The question is which of 12 films with (001) faces reaches an electron affinity of 2.5 eV, within 0.1 eV. Each candidate is calculated in turn, with r2SCAN in VASP 6.6.1.

Table: band gap for each candidate, from earlier calculations.

| candidate | crystal structure | film | band gap (eV) |
|---|---|---|---|
| CaTiO3(001) | Pnma | 10.7 Å | 3.1 |
| BaCeO3(001) | Pnma | 9.3 Å | 2.2 |
| Ba2PdO3(001) | Immm | 13.2 Å | 0.4 |
| Na2AgCl3(001) | – | 8 Å, Na at the surface | 2.6 |
| YWN3(001) | C2/c | 5.8 Å | 2.0 |
| ZrTiO4(001) | P2_1 | 10.2 Å | 3.0 |
| Al2Ga2GeO8(001) | C2/m | 15.2 Å | 2.1 |
| PbS(001) | rock salt | 15.0 Å | 1.1 |
| Si(001) | Ia-3 | 6.7 Å, H-capped | 1.0 |
| CaBr2(001) | rutile | 8.8 Å | 5.0 |
| SiGeO4(001) | P-42_1m | 11.2 Å | 1.6 |
| NaSbO2(001) | C2/c | 8.7 Å | 2.2 |

For films with (001) faces, earlier results link band gap and electron affinity. A larger band gap mostly comes with a smaller electron affinity. The choice below follows this.

The search starts with YWN3(001). Result: 3.4 eV.

Too high. So the next candidate has a larger band gap. This is ZrTiO4(001), at 3.0 eV. Result: 1.2 eV.

Below the target. Next candidate: Al2Ga2GeO8(001), with a smaller band gap of 2.1 eV. Result: 4.9 eV.

A straight line through the last two results puts the target at a band gap of about 2.7 eV. Of the candidates left, Na2AgCl3(001) comes nearest with 2.6 eV, and it gives 2.5 eV.

It matches 2.5 eV within the tolerance. The search ends with this crystal.